Among 14 crystals of two elements, we searched for one with a longitudinal speed of sound of 7.4 km/s, within 0.2 km/s, calculating the longitudinal speed of sound with PET-MAD-S 1.6 in UPET 0.3.1 for one candidate at a time. Prior calculations supplied the volume per atom for the candidates, which is tabulated as follows.

```
candidate,structure,volume per atom (Å³)
AlMo3,P4/mmm,15.3
Si3Sn,Fmm2,24.8
MoP,I4_1md,14.5
SiC7,P-43m,6.9
AuPt,WC type,16.5
NbN,WC type,11.0
Ge3N4,I-43d,11.2
GaSb,zinc blende,28.9
MgAu,CsCl type,17.6
Mg3Pd2,P-3m1,18.6
Si5Ge,P3m1,20.6
LiBi,P4/mmm,23.8
ThBi,NiAs type,35.4
Ge3Sn2,Cm,27.7
```

Candidates were chosen according to earlier findings for crystals of two elements, in which a larger volume per atom mostly accompanied a lower longitudinal speed of sound.

1. We began with SiC7, which gave 15.7 km/s.
2. The value lay above the target, and the search moved to a larger volume per atom. The candidate Si3Sn, with a volume per atom of 24.8 Å³, gave 5.7 km/s.
3. The last two results, joined by a straight line, pointed to a volume per atom of about 21.8 Å³. Among those left, Si5Ge was closest at 20.6 Å³, and it gave 7.4 km/s.

The search among crystals ended here, as this candidate matched the target within the tolerance.